At which biaxial strain in its plane does the maximum zone-centre phonon frequency without LO shift of YZrCl2 (single layer) reach 290.44 cm⁻¹, within 0.70 cm⁻¹? Calculations with PET-MAD-S 1.6 in UPET are used to find it. Runs are possible at 0, +1.2, +2.4 and +3.6 % only.

Run 1, at 0 %: 298.60 cm⁻¹.

Because the first run sat at the edge of the range and its value was too high, the search can only move in one direction. +1.2 % is next and yields 294.57 cm⁻¹.

The last two results, joined by a straight line, reach the target at about +2.4 %. At +2.4 %, the nearest available setting, the result is 290.41 cm⁻¹.

This is within the tolerance, and the search ends after three runs.